Finding the right strain along [001] under uniaxial stress for a chosen band gap in HfTiO4 (I-4m2)

At which strain along [001] under uniaxial stress does the band gap of HfTiO4 (I-4m2) reach 2.26 eV, within 0.01 eV? Calculations with RPBE in GPAW can answer this. Runs were possible at a fixed set of settings only. These were 0, +1, +2 and +3 %.

We start at 0 %. The result is 2.20 eV.

The search began at an extreme setting. The result came out too low. Only settings on one side can raise it, so +1 % is next. The new value is 2.23 eV.

A linear estimate from the last two results points to about +2.0 %. We run the closest setting, +2 %, and get 2.26 eV.

The target is reached, and the search ends after three runs.